Which of 15 crystals of space group Pm that contain sulfur has a Young's modulus of 48.7 GPa, within 2.0 GPa? We answer this by calculating one candidate at a time with PET-MAD-S 1.6 in UPET 0.3.1. We begin from values obtained in earlier calculations. The mean nearest-neighbour distance of each candidate is shown below.

```
candidate	mean nearest-neighbour distance (Å)
ZnCd3TeSe2S	2.533
Cu4BiP3S4	2.214
Zn8Te5Se2S	2.499
Bi4Se3SI4	2.867
Mg2Cd2TeS3	2.513
Zn6TeSe3S2	2.405
Cd6TeSe3S2	2.610
Cd4TeSe2S	2.625
Zn3CdSeS3	2.372
Sn2Pb2TeSeS2	2.815
Cd3Sn2PbS6	2.722
Hg6TeSe3S2	2.635
Mg2Zn2TeSeS2	2.448
ZnCd3SeS3	2.453
Cu2SeC2SN2	1.491
```

To guide the choice, we rely on a trend seen in earlier results for crystals of space group Pm that contain sulfur: where the mean nearest-neighbour distance is larger, the Young's modulus is mostly lower.

For Bi4Se3SI4, the first candidate, the Young's modulus is 16.2 GPa. That is too low, so a crystal with a smaller mean nearest-neighbour distance is next: Cu4BiP3S4, with a mean nearest-neighbour distance of 2.214 Å. It gives 75.1 GPa. The last two results, on a straight line, point to a mean nearest-neighbour distance of roughly 2.507 Å. Among those left, Mg2Cd2TeS3 is closest (2.513 Å). Result: 44.8 GPa. A straight line through the two latest points gives a mean nearest-neighbour distance of about 2.475 Å. The nearest candidate left is ZnCd3SeS3 (2.453 Å), which gives 49.1 GPa. Hence this crystal is the one we set out to find, and the search ends.